For GeC (P6_3mc), the strain along [0001] under uniaxial stress is to be found at which the band gap comes to 2.03 eV, with a tolerance of 0.01 eV. The runs are done with PBEsol in the unnamed code. The runs are restricted to -4.5, -3, -1.5 and 0 %.

At 0 %, a value of 2.05 eV is found in the first run.

Too high a value was returned by the first run, made at an extreme setting. This left settings on a single side, of which -3 % was taken next. It gave 1.79 eV.

The target lies between the results at -3 % and 0 %, so -1.5 % is tried next. It gives 1.99 eV.

Since no setting lies between -1.5 % and 0 %, and neither of their results is within the tolerance of the target, the search stops here. The target of 2.03 eV is bracketed by the two results. The closest result is 2.05 eV, at 0 %, and a straight-line estimate gives about -0.5 % for 2.03 eV.